**Going through crystals that contain oxygen for one with the wanted band gap**

Goal: find which of 11 crystals that contain oxygen has a band gap of 5.448 eV, within 0.200 eV. We calculate the band gap one candidate at a time with PBE+D3(BJ) in VASP. The structures used here were relaxed with r2SCAN first. The mean atomic mass of each candidate is already known:

```
candidate              mean atomic mass (u)
Mg4ZnCdO6 (Pm)                        30.92
Ba6GaBiO2 (P4/mmm)                   113.47
ZnCdSiO4 (Imma)                       38.55
In4Te5O (Cm)                         111.33
Na2La2Si3O10 (I4/mmm)                 33.41
SiO2 (P6_3/mmc)                       20.03
MgZnSiO4 (Imma)                       25.97
KSrCO3F (P-6m2)                       29.39
MgZn2CdSi2O8 (C2/m)                   32.26
Ba3Sr3GaBiO2 (P-4m2)                  98.56
KSi2BO6 (P2_12_12_1)                  20.21
```

In earlier results for crystals that contain oxygen, those with a higher mean atomic mass mostly showed a smaller band gap. So we lean on the mean atomic mass when choosing.

MgZnSiO4 goes first and gives 3.224 eV.

Below target. Next is SiO2, with a lower mean atomic mass (20.03 u). Result: 5.460 eV.

That matches 5.448 eV within the tolerance, so this is our crystal.